## Searching films that contain selenium for a wanted electron affinity

We looked for a crystal among 8 films that contain selenium whose electron affinity is 3.63 eV, within 0.02 eV, calculating one candidate at a time using PBEsol in Quantum ESPRESSO 7.5.

Below, each candidate is listed with its band gap as found in earlier calculations.

```
candidate         crystal structure    film  band gap (eV)
Rb2CaHfSe4(010)                C2/m  10.1 Å            0.3
Zn2SeS(10-10)                P6_3mc   6.7 Å            1.7
ZnCd2SeS2(100)                I-4m2   6.1 Å            1.5
Mg3TeSeS(11-20)                P3m1  10.6 Å            2.1
MgSe(110)               zinc blende  12.6 Å            2.7
Cd5Te4Se(11-20)                 R3m   9.1 Å            1.3
Zn5Te2Se3(100)                 Imm2   8.2 Å            1.8
Sn2PbSe2S(10-10)              P-3m1   3.6 Å            0.2
```

Among films that contain selenium, a larger band gap has mostly gone with a smaller electron affinity in earlier results, and the search uses this.

A first calculation for Cd5Te4Se(11-20) yields an electron affinity of 3.99 eV.

Too high, so we looked for a larger band gap. The choice is Mg3TeSeS(11-20), whose band gap is 2.1 eV, and the result is 3.45 eV.

Drawing a straight line through the two most recent results gives a band gap of roughly 1.8 eV. Among those left, Zn5Te2Se3(100) (1.8 eV) is nearest, and its result is 3.63 eV.

That matches the target of 3.63 eV, and the search ends with this crystal.